Finding the biaxial strain in the (11-20) plane that gives Si2GeN4 (R3m) the wanted minimum direct gap

We looked for the biaxial strain in the (11-20) plane at which the minimum direct gap of Si2GeN4 (R3m) comes to 2.596 eV, give or take 0.030 eV. All runs were done with LDA in Quantum ESPRESSO. The available runs cover 0, +1.2, +2.4 and +3.6 %, and nothing in between or beyond.

A first calculation at +2.4 % comes out at 2.315 eV. That is too low, and one run doesn't show which way to go, so a second run follows at +3.6 %. It gives 2.110 eV. Drawing a straight line through the last two results puts the target near +0.8 %. The nearest setting we can use is +1.2 %, with a result of 2.481 eV. A linear estimate from the last two runs points to about +0.5 %. We use 0 %, the closest setting available, and get 2.610 eV. It is within the tolerance, so the search is done after four runs.